Search among crystals of space group Cm for a specified formation energy

Which of 10 crystals of space group Cm has a formation energy of -2.1486 eV/atom within 0.0800 eV/atom? To answer this, candidates were calculated one after another using PBEsol as implemented in SIESTA 5.4.2. The following table gives the known mean atomic mass for every candidate.

| candidate | mean atomic mass (u) |
|---|---|
| Ge3Sn5C2 | 83.55 |
| HfNb5C5 | 63.92 |
| Ga5InAs2N4 | 55.78 |
| Al4InSb5 | 83.15 |
| Ti3WO8 | 37.95 |
| Ga4SbAs2P | 72.68 |
| ZrSiGe2 | 66.14 |
| HfSn3O8 | 55.22 |
| HfCrAs4 | 88.36 |
| Zn6Cd2SeS7 | 57.53 |

Previous results for crystals of space group Cm show a general tendency for the formation energy to be higher when the mean atomic mass is higher, and candidates were chosen with this in mind.

The first candidate is Ga5InAs2N4, for which the formation energy comes out at -0.3108 eV/atom.

The value lies above the target. The next candidate, Ti3WO8, has a lower mean atomic mass of 37.95 u and yields -2.9667 eV/atom.

This is too low, so a crystal with a higher mean atomic mass was chosen next: HfSn3O8, with a mean atomic mass of 55.22 u. It gives -2.0985 eV/atom.

This crystal is therefore the one sought, and the search ends here.